**Which of the films with (110) faces has the wanted surface energy**

Among 13 films with (110) faces, we look for one with a surface energy of 1.792 J/m² ± 0.070 J/m². Candidates are calculated one by one with r2SCAN in VASP.

Earlier calculations give the mean nearest-neighbour distance of each candidate:

| candidate | crystal structure | film | mean nearest-neighbour distance (Å) |
|---|---|---|---|
| NiSi(110) | P4/mmm | 9.2 Å | 2.406 |
| Pb3TeSe2(110) | P2/m | 3.8 Å | 2.829 |
| YN(110) | rock salt | 6.9 Å | 2.232 |
| TiCu2AgW(110) | I4mm | 5.7 Å | 2.608 |
| RbBr(110) | rock salt | 9.9 Å | 3.373 |
| Ni3Sn4(110) | C2/m | 7.6 Å | 2.528 |
| PbO2(110) | rutile | 3.5 Å | 2.153 |
| NbMo(110) | CsCl type | 6.8 Å | 2.749 |
| InSb(110) | zinc blende | 7.0 Å | 2.836 |
| SiO2(110) | rutile | 14.8 Å | 1.736 |
| Li2CdGe(110) | Heusler | 4.5 Å | 2.789 |
| ZrHfSi2(110) | P4/mmm | 8.0 Å | 2.645 |
| TaAlO4(110) | I4_1md | 4.6 Å | 1.835 |

Earlier results for films with (110) faces show that those with a larger mean nearest-neighbour distance mostly have a lower surface energy. This guides the choice.

For Li2CdGe(110), the first candidate, the surface energy is 0.499 J/m².

Since the value is too low, the next candidate has a smaller mean nearest-neighbour distance: YN(110), with 2.232 Å. Result: 2.230 J/m².

A linear estimate puts the target at a mean nearest-neighbour distance of about 2.373 Å. NiSi(110), at 2.406 Å, is the nearest remaining candidate and gives 1.078 J/m².

After three runs, the search ends without a match. The results so far and the rule that guided the search put the wanted mean nearest-neighbour distance between 2.232 Å and 2.406 Å, but no untried candidate falls in that range. The closest result was that of YN(110), at 2.230 J/m².